### Finding a crystal with a set elastic constant C11 among crystals of two elements

Among 11 crystals of two elements, the aim was an elastic constant C11 of 188.7 GPa to within 20.0 GPa. Each candidate was calculated in turn with LDA in SIESTA 5.4.2.

The table below lists the volume per atom of each candidate from earlier calculations.

\begin{tabular}{lrr}
\hline
candidate & structure & volume per atom (Å³) \\
\hline
Mg3Sn & Cu3Au type & 21.4 \\
BN & P6\_3/mmc & 8.5 \\
ZrC & zinc blende & 15.8 \\
GaP & wurtzite & 19.9 \\
SnTe & rock salt & 30.8 \\
In2O3 & R-3c & 12.6 \\
VMn & CsCl type & 11.2 \\
HgS & wurtzite & 24.2 \\
ZrS2 & CdI2 type & 20.7 \\
NbIr & P4/mmm & 15.3 \\
Na3P & P6\_3/mmc & 22.0 \\
\hline
\end{tabular}

In earlier results for crystals of two elements, the elastic constant C11 was mostly lower when the volume per atom was larger. The candidates were chosen with this in mind. The search began with VMn, at 558.3 GPa. Too high: the next choice was GaP, whose volume per atom was larger at 19.9 Å³. The result was 165.2 GPa. The value fell short of the target, so we moved to a smaller volume per atom and took ZrC (15.8 Å³), which gave 184.6 GPa. This was the crystal the search had been looking for, found after three runs.